## Finding the share of W replaced by Mo at which WO3 (ReO3 type) reaches a target volume per atom

The task is to bring the volume per atom of WO3 (ReO3 type) to 13.815 Å³, within 0.010 Å³, by changing the share of W replaced by Mo. Each run is a PBEsol calculation in VASP. We can only run the calculation at 0, 33.3, 66.7 and 100 %. No other settings are available.

The first setting is 66.7 %. It gives 13.677 Å³. This is too low. One run does not show which way to go, so we try 0 %. It gives 13.808 Å³. The result lies within the tolerance of the target value. We stop.